Using HSE06 in VASP, we seek the biaxial strain in its plane for which the band gap of MoSeS (single layer) comes to 1.6 eV, allowing a tolerance of 0.1 eV. Before these calculations, the structures had been relaxed with PBE. Only the settings -1, 0, +1 and +2 % were available for the calculations, and any answer must be drawn from them.

We begin at 0 %, which yields 2.0 eV. Since the value is too high and one point gives no direction, we try −1 % next, which yields 2.2 eV. A linear estimate from the last two runs points to about +2.0 %, so we run at +2 %, the closest available setting, and obtain 1.6 eV. The search ends at +2 %, where the result of 1.6 eV meets the target of 1.6 eV, after three runs.